For Ca6SiSnO2 (P4/mmm), the aim is a density of 3.13 g/cm³, within 0.01 g/cm³, by adjusting the biaxial strain in the (110) plane. Each run is calculated with SevenNet-l3i5 in SevenNet. Calculations are available only at -2.4, -1.2, 0, +1.2 and +2.4 %.

A first calculation at +2.4 % gives 3.09 g/cm³.
The value so far is too low. Since stretching a crystal usually lowers its density, the next setting is +1.2 %, which gives 3.13 g/cm³.
This is close enough to the target, and two runs suffice.